Which of these 9 crystals with the Heusler structure has a density of states near the Fermi level of 0.25 states/eV per atom, within 0.01 states/eV per atom? We find out by calculating density of states near the Fermi level for one candidate after another with WC in GPAW. Here is the volume per atom of each candidate, from earlier calculations:

<table>
<tr><th>candidate</th><th>volume per atom (Å³)</th></tr>
<tr><td>ZrCdCu2</td><td>15.70</td></tr>
<tr><td>LiZn2Rh</td><td>13.23</td></tr>
<tr><td>MnGaNi2</td><td>11.78</td></tr>
<tr><td>MnGaPt2</td><td>14.57</td></tr>
<tr><td>AlCu2Pt</td><td>13.11</td></tr>
<tr><td>Li2CuBi</td><td>16.75</td></tr>
<tr><td>MnGaPd2</td><td>14.29</td></tr>
<tr><td>LiMg2Hg</td><td>19.07</td></tr>
<tr><td>LiMg2Zn</td><td>17.76</td></tr>
</table>

Here's a helpful pattern: among crystals with the Heusler structure, the volume per atom and the density of states near the Fermi level tend to move in opposite directions. A larger volume per atom mostly means a lower density of states near the Fermi level.

The first candidate is MnGaNi2, which gives 0.68 states/eV per atom. Too high. Next is LiMg2Hg, whose volume per atom is larger at 19.07 Å³, and it gives 0.25 states/eV per atom. This crystal fits, and the search ends after two runs.